Finding a wanted density among crystals of space group R-3

This search asks which of 10 crystals of space group R-3 has a density of 2.5 g/cm³ to within 0.2 g/cm³. Candidates are calculated one by one with PBE, using VASP.

The known mean atomic mass of each candidate is given in the following table.

| candidate | mean atomic mass (u) |
|---|---|
| Mn | 54.94 |
| BeNiTe6 | 104.16 |
| Be | 9.01 |
| ZrHfSe3 | 101.33 |
| LiMg6Mo | 31.09 |
| AlCu6 | 58.32 |
| Mo3Se4 | 86.25 |
| Si | 28.09 |
| Cs2NbSi6 | 58.58 |
| HfTaN3 | 80.29 |

Earlier results for crystals of space group R-3 show that those with a higher mean atomic mass mostly have a higher density. This guides the choice of candidates. For Cs2NbSi6, the first candidate, the density is 3.1 g/cm³. The result is above the target. Next is AlCu6, with a lower mean atomic mass of 58.32 u, which gives 7.8 g/cm³. With AlCu6, we moved away from the target, which the rule of thumb did not predict. The mean atomic mass alone does not decide the outcome. The search continues. We need a lower value, so we choose Be with its lower mean atomic mass of 9.01 u. It gives 1.7 g/cm³. Since the value is too low, we move to Si, which has a higher mean atomic mass (28.09 u). The result is 2.6 g/cm³. This crystal is the one we were looking for.